For Ga3AsP2 (Cm), the share of Ga replaced by Hg that brings the lattice parameter a to 12.980 Å within 0.010 Å was sought through calculations with PET-OMAD-S in UPET 0.3.1. Only the values 0, 5.56, 8.33 and 16.67 % can be sampled in the calculations.

The calculation at 16.67 %, the first of the series, gave 13.120 Å. Since the first run, at the outermost setting, gave too high a value, only one direction was left open. Accordingly, 8.33 % was examined next, and 13.002 Å was obtained. By a linear estimate, the target is reached at about 6.8 %. The run at the nearest setting, 5.56 %, yielded 12.977 Å. As this falls within the tolerance, no further settings were examined.